The strain along [0001] under uniaxial stress at which the volume per atom of Mg3AlGaO6 (R3m) equals 10.754 Å³, to within 0.004 Å³, is found by calculations in the unnamed code with r2SCAN+rVV10. Runs can be carried out at 0, +0.5, +1 and +1.5 % and at no other setting.

First run: 0 %, result 10.727 Å³. The last result is too low, and stretching a crystal usually gives it more volume. Accordingly, +1 % is tried next. It yields 10.782 Å³. A line through the last two points meets the target at about +0.49 %. The run at +0.5 %, the nearest setting, yields 10.754 Å³. This meets the target 10.754 Å³ within the tolerance. The search ends, having taken three runs.